Consider 11 crystals with the rock-salt structure. Using LDA (VWN) in FLEUR, we calculate the net spin moment per atom candidate by candidate until one reaches 1.4 μB within 0.1 μB. Before these calculations, the structures were relaxed with PBE, a different method. The density of states near the Fermi level of every candidate is already known from earlier calculations, and the values are collected in the following table.

```
candidate  DOS within 0.2 eV of the Fermi level (states/eV per atom)
FeO                                                             0.70
NiO                                                             0.99
CoO                                                             2.02
MnSe                                                            0.60
NdS                                                             5.81
MnS                                                             0.61
NdTe                                                            8.16
NdSe                                                            5.91
CrN                                                             1.31
MnTe                                                            0.76
MnO                                                             0.54
```

For crystals with the rock-salt structure, earlier results indicate that density of states near the Fermi level and net spin moment per atom mostly run against each other. A higher density of states near the Fermi level tends to mean a smaller value of net spin moment per atom, and we let this steer the search. For MnS, our first candidate, the result is 2.2 μB. We are above the target and therefore move to a higher density of states near the Fermi level. For CoO, at 2.02 states/eV per atom, we find 1.4 μB. This crystal is therefore the one we were looking for.